We search 17 crystals of space group R-3m for a formation energy of 0.292 eV/atom within 0.060 eV/atom, running PBE in CP2K 2026.2 on one candidate after another. We have the mean atomic mass for all candidates in advance, as listed here.

<table>
<tr><th>candidate</th><th>mean atomic mass (u)</th></tr>
<tr><td>AuHg2PtGe2</td><td>156</td></tr>
<tr><td>Ga5Co2Ru3</td><td>77</td></tr>
<tr><td>CoPdPt2Si8</td><td>65</td></tr>
<tr><td>Al2Ni5Pt</td><td>68</td></tr>
<tr><td>Ni3Ag2P</td><td>70</td></tr>
<tr><td>LaNi2Si</td><td>71</td></tr>
<tr><td>VPbN2</td><td>72</td></tr>
<tr><td>AlPb</td><td>117</td></tr>
<tr><td>La2Zn17</td><td>73</td></tr>
<tr><td>Rb5AuSb2</td><td>108</td></tr>
<tr><td>Nb5C2N3</td><td>53</td></tr>
<tr><td>NaYF4</td><td>31</td></tr>
<tr><td>Ta3Al4C6</td><td>56</td></tr>
<tr><td>Nb2SiC</td><td>56</td></tr>
<tr><td>Al2AsP</td><td>40</td></tr>
<tr><td>TiPtSi4</td><td>59</td></tr>
<tr><td>Li2ICl</td><td>44</td></tr>
</table>

Earlier results show a trend within crystals of space group R-3m. A higher mean atomic mass mostly comes with a higher formation energy, which points to the next candidate.

First, Ni3Ag2P yields −0.104 eV/atom. Too low. The next choice is Ga5Co2Ru3, with a higher mean atomic mass of 77 u, and it returns −0.255 eV/atom. The value for Ga5Co2Ru3 goes the wrong way despite its mean atomic mass. The rule of thumb has limits, and the search carries on. To raise the value, we pick a crystal with a higher mean atomic mass, Rb5AuSb2 at 108 u. It gives −0.426 eV/atom. The result for Rb5AuSb2 moves away from the target, against the rule of thumb, so mean atomic mass is not the only factor. The search continues. To raise the value, we pick a crystal with a higher mean atomic mass, AlPb at 117 u. It gives 0.294 eV/atom. This crystal satisfies the target of 0.292 eV/atom within the tolerance, and the search closes after four runs.